This section searches 10 crystals that contain tungsten for one whose density equals 8.14 g/cm³, allowing a deviation of 0.30 g/cm³. Each candidate is calculated separately in VASP with PBEsol.

The following table lists the known mean atomic mass of each candidate.

```
candidate	mean atomic mass (u)
Ta2Nb2WMoP6 (Amm2)	84.4
VWCN (R3m)	65.2
VWO4 (Cmmm)	49.8
RuWP2 (Pmn2_1)	86.7
WMoO6 (Cmm2)	47.0
WMo2O9 (Cmmm)	43.3
ZrHfW2N4 (P-6m2)	86.7
TaWMo2 (Cmm2)	139.2
W2Ge (P-31m)	146.8
HfAl2WN4 (P3m1)	59.0
```

Among crystals that contain tungsten, a higher mean atomic mass has generally been found to accompany a higher density in earlier results. The selection of candidates is guided accordingly. The calculation for ZrHfW2N4, taken first, gives 13.24 g/cm³. The result is above the target, which points to a crystal with a lower mean atomic mass. For WMo2O9, with a mean atomic mass of 43.3 u, the value obtained is 4.81 g/cm³. A straight line through the last two results places the target at a mean atomic mass of about 60.4 u. Of the remaining candidates, HfAl2WN4 comes nearest, with 59.0 u, and it gives 10.01 g/cm³. A linear estimate from the last two results puts the target near a mean atomic mass of 53.4 u. The closest remaining candidate is VWO4 (49.8 u), which yields 7.95 g/cm³. With this result, the crystal sought has been found, the target of 8.14 g/cm³ having been met after four runs.